Finding the thickness of a film with (010) faces that gives ScAlN2 (Pna2_1) the wanted mean nearest-neighbour distance

We want to find the thickness of a film with (010) faces at which ScAlN2 (Pna2_1) has a mean nearest-neighbour distance of 1.899 Å, within 0.003 Å. The runs are done with r2SCAN+rVV10 in the unnamed code. Keep in mind that calculations are available only at 3.4, 6.8, 10.3 and 13.7 Å, so the answer has to be one of these settings.

The first run, at 3.4 Å, gives 1.843 Å.

A value that is too low at an extreme setting leaves only one direction open. Accordingly, 10.3 Å was examined next, and it gave 1.899 Å.

That is close enough to the target of 1.899 Å, and the search ends after two runs.